We look for the thickness of a film with (111) faces that brings the ionisation energy of Mg2Sn (antifluorite) to 3.729 eV, within 0.020 eV, using PBEsol+D3(BJ) calculations in Quantum ESPRESSO. All calculations start from crystal structures that PBEsol has already relaxed. Only the settings 3.9, 7.8, 11.7 and 15.6 Å are available for calculation.

Starting at 11.7 Å, we get 3.431 eV.

We are below the target but cannot yet tell which way to move, so the next run uses 3.9 Å and returns 3.717 eV. This one is within the tolerance, and the search finishes.